To find the strain along [110] under uniaxial stress at which Zn2CdHgTe4 (I-4) has a band gap of 1.242 eV (within 0.005 eV), I did a series of HSE06@PBE runs with GPAW 26.7.0. For the geometries, I used structures that had been relaxed with PBEsol beforehand. Bear in mind that the only settings available for runs are 0, +0.75, +1.5 and +2.25 %.

I started at +1.5 %, which gave 1.280 eV. That is above the target. To see which way the value moves, a second run was needed, and at +2.25 % it gave 1.245 eV. So +2.25 % does the job, giving 1.245 eV against the target of 1.242 eV, and it took two runs.